Finding the thickness of a film with (11-20) faces that gives Al2InBP4 (P3m1) the wanted mean nearest-neighbour distance

For Al2InBP4 (P3m1), the mean nearest-neighbour distance is to be brought to 2.2105 Å, within 0.0020 Å, by varying the thickness of a film with (11-20) faces. Calculations with PET-MAD-S 1.6+D3(BJ) in UPET supply the values. The accessible settings are limited to 3.8, 5.6, 7.5 and 9.4 Å.

At 5.6 Å, the starting point, the result is 2.2052 Å. The result lies below the target. To learn which way to move, a second run is made at 7.5 Å. It gives 2.2053 Å. The last step went the right way but not far enough. The next run, at 9.4 Å, gives 2.2099 Å. The search ends here, after three runs. The result is within the tolerance.